We searched 13 crystals that contain selenium for one with a band gap of 1.00 eV, within 0.06 eV, calculating the band gap of each candidate in turn with rSCAN in GPAW. Structural relaxation had been carried out earlier with r2SCAN, and the relaxed structures were used as given. The known mean atomic mass of each candidate is given below.

| candidate | structure | mean atomic mass (u) |
|---|---|---|
| Cu3SbSe4 | I-42m | 79 |
| GaInSe2 | I222 | 86 |
| InCuSe2 | P-4m2 | 84 |
| Zn4SeS3 | Pm | 55 |
| HgSe | zinc blende | 140 |
| VAg3Se4 | I-43m | 86 |
| Hg6TeSeS4 | P3m1 | 128 |
| KNbSe3 | R3m | 74 |
| Mg2Cd2Te2SeS | Pmm2 | 80 |
| RbKSe3 | Cmc2_1 | 72 |
| AlCuSeS | Pmm2 | 50 |
| Cd2TeSe | P-4m2 | 108 |
| Pb2TeSe | P4/mmm | 155 |

Among crystals that contain selenium, earlier results indicated that the band gap was mostly smaller where the mean atomic mass was higher. The search was guided by this.

Cd2TeSe was taken first, and its band gap came out at 0.87 eV. The result was below the target, and we moved to a lower mean atomic mass with GaInSe2 (86 u), which gave 0.20 eV. With GaInSe2, the result moved away from the target although the rule of thumb suggested otherwise, so the mean atomic mass was not the only factor at work. The search continued. Since the value was too low, the next candidate had a lower mean atomic mass. This was AlCuSeS, with a mean atomic mass of 50 u, and it gave 1.53 eV. A linear estimate based on the last two results gave a mean atomic mass of about 64 u. RbKSe3, with 72 u, came nearest of the candidates left and gave 0.98 eV. This was the crystal we had been looking for, and the search ended there.